# Finding a suitable formation energy among crystals that contain tungsten

The task is to find which of 8 crystals that contain tungsten has a formation energy of -0.4858 eV/atom, within 0.0200 eV/atom. We shall calculate the formation energy with PBE in VASP, taking one candidate after another.

Earlier calculations give the mean nearest-neighbour distance for every candidate, as shown here.

| candidate | mean nearest-neighbour distance (Å) |
|---|---|
| Cd3WS6 (Fm-3m) | 2.60 |
| HfW3O8 (C2/m) | 2.00 |
| TiCo6W (P4/mmm) | 2.52 |
| HfW2MoN4 (P-3m1) | 2.20 |
| Pd2PtWSi4 (Pm) | 2.49 |
| TiWSeS (P3m1) | 2.49 |
| Ta2W2Mo (I4mm) | 2.77 |
| TiAlWC (P6_3mc) | 2.28 |

In earlier results for crystals that contain tungsten, the mean nearest-neighbour distance and the formation energy mostly rise together, with a larger mean nearest-neighbour distance going with a higher formation energy. This tells us which candidate to pick.

We begin with HfW2MoN4, which gives a formation energy of -0.5303 eV/atom. That is too low, so we pick a crystal with a larger mean nearest-neighbour distance: TiAlWC, whose mean nearest-neighbour distance is 2.28 Å. It gives -0.4952 eV/atom. TiAlWC meets the target with -0.4952 eV/atom.